The aim is to find the pressure at which the maximum atomic spin moment of BaSrFeBiSe6 (F-43m) reaches 2.434 μB, within 0.010 μB. Calculations with PBE in GPAW 26.7.0 are used to answer this. Runs can be performed at 0, 0.5, 1 and 1.5 GPa, and at no settings in between.

At 0 GPa, the first calculation gives a value of 2.678 μB. The opening run sat at one end of the available settings, and the value it produced was too high. The remaining candidates all lie on one side, so 0.5 GPa comes next. Its result is 2.604 μB. A linear estimate from the last two results places the target near 1.65 GPa, so the next run is at 1.5 GPa, the closest available setting. It yields 2.441 μB. That value is close enough to the target of 2.434 μB, and no further runs are needed.